Finding the biaxial strain in the (001) plane at which ScTaO4 (P2/c) reaches a target volume per atom

The question for ScTaO4 (P2/c) is this: at which biaxial strain in the (001) plane does its volume per atom come to 11.81 Å³, within 0.03 Å³? Calculations with BLYP in SIESTA will tell us. The calculations, however, can be carried out only at -4.5, -3, -1.5 and 0 %, so any answer has to come from among these settings.

At 0 %, the first calculation gives a value of 12.25 Å³.

So far the result is too high. Physics tells us that stretching a crystal usually gives it more volume, and following that hint we move to -3 %, where the value comes out at 11.81 Å³. This meets the target of 11.81 Å³ within the tolerance, which brings the search to an end.